## Determination of the pressure yielding a specified lattice parameter c for CoGe2 (Cmce)

For CoGe2 (Cmce), the pressure that brings the lattice parameter c to 5.566 Å within 0.005 Å was sought through calculations with PET-OMAD-S in UPET 0.3.1. Results can be obtained at 0, 2, 4 and 8 GPa, and at no other settings.

The calculation at 0 GPa, the first of the series, gave 5.594 Å. The result up to this point was too high. This, together with the fact that pressure usually shortens the lattice parameters, led to 2 GPa being calculated next, and 5.568 Å was obtained. The target of 5.566 Å was thus met within the tolerance, and no further runs were made.